The task is to set the strain along [0001] under uniaxial stress so that the minimum direct gap of BN (wurtzite) is 8.25 eV, give or take 0.02 eV. We use PBE calculations in PySCF. The relaxation of the structures was done beforehand, with PBEsol. Only the following settings are possible for the runs: 0, +1, +2 and +3 %.

At 0 %, the first run gives 8.31 eV.

The search started at one end of the range, and the result was too high. That leaves only the settings on one side. I chose +1 % for the next run. The result was 8.26 eV. This is within the tolerance, and the search is finished.